## Target density for PbO (P4/nmm): scan of share of Pb replaced by Sr

Which share of Pb replaced by Sr gives PbO (P4/nmm) a density of 8.4 g/cm³ within 0.2 g/cm³? Runs with r2SCAN+rVV10 in the unnamed code answer this. Calculations can be run at 0, 25, 50, 75 and 100 % and at no other settings.

Starting at 100 %, the result is 5.3 g/cm³. 50 % is tried next, as the first run, made at the outermost setting, came out too low and left settings on one side only. Result: 7.8 g/cm³. Still short of the target after a step the right way. At 25 %, further on, the result is 8.4 g/cm³. That matches 8.4 g/cm³ within tolerance, and the search stops here, after three runs.

Runs in chronological order:

| share replaced (%) | density (g/cm³) |
|---|---|
| 100 | 5.3 |
| 50 | 7.8 |
| 25 | 8.4 |